A target effective electron mass among crystals of three elements

Search among 12 crystals of three elements for one with an effective electron mass of 0.4 mₑ, with a tolerance of 0.1 mₑ. The effective electron mass of each candidate is calculated in turn, with PBE in SIESTA. For the structures, a prior PBEsol relaxation was used. Known band gaps of the candidates, taken from earlier calculations:

| candidate | structure | band gap (eV) |
|---|---|---|
| Sc3AlO6 | R3 | 4.37 |
| GeSnO4 | Cmmm | 0.74 |
| VInC2 | P6_3mc | 0.61 |
| AlGa4Sb5 | R3m | 0.30 |
| Rb4PdPt | R-3m | 0.88 |
| Zr3SiO8 | Amm2 | 3.43 |
| SrMgO2 | Pnma | 3.13 |
| Zr3HfO8 | C2/c | 4.07 |
| HfSi5N8 | I-4 | 3.40 |
| Sc4N3F3 | C2 | 1.89 |
| HfWO5 | Pmn2_1 | 0.79 |
| AlGa5N6 | Cm | 2.37 |

Among crystals of three elements, a larger band gap has mostly gone with a larger effective electron mass in earlier results, so the choice is made with that in mind.

HfSi5N8 is calculated first and gives 0.8 mₑ. Too high. Next is AlGa5N6, which has a smaller band gap (2.37 eV), giving 0.2 mₑ. The linear estimate from the last two results is a band gap of about 2.71 eV. Of the crystals left, SrMgO2, at 3.13 eV, is nearest, and it gives 0.4 mₑ. This is the crystal we were looking for, so the search stops here.